# Films with (110) faces screened for a target electron affinity

Calculations with LAK in VASP are used to search 10 films with (110) faces. The target is an electron affinity of 2.981 eV, with a tolerance of 0.100 eV. One candidate is calculated at a time. The crystal structures had been relaxed beforehand with PBE. Earlier calculations give the band gap for every candidate. The following table lists them.

| candidate | crystal structure | film | band gap (eV) |
|---|---|---|---|
| SnS(110) | Pnma | 7.6 Å | 1.384 |
| PbSe(110) | rock salt | 13.1 Å | 1.396 |
| GaN(110) | zinc blende | 6.4 Å | 1.921 |
| Al2Ga3N5(110) | – | 8 Å, Al at the surface | 1.971 |
| SiC(110) | zinc blende | 20.1 Å, H-capped | 2.373 |
| TaAlO4(110) | C2/m | 7.2 Å | 4.581 |
| AlAs(110) | zinc blende | 10.1 Å | 1.403 |
| NaCl(110) | – | 8 Å, Na at the surface | 5.060 |
| Ga3In2N5(110) | – | 8 Å, In at the surface | 0.357 |
| NaLaO2(110) | I4_1/amd | 10.2 Å | 2.246 |

Earlier results for films with (110) faces show a pattern. Those with a larger band gap mostly have a smaller electron affinity. This guides the choice of candidates.

The search starts with Ga3In2N5(110), which gives 4.488 eV.

Too high. We move to a larger band gap and select SiC(110), with 2.373 eV. There the value is 2.965 eV.

The result matches the target of 2.981 eV. This crystal is the one sought.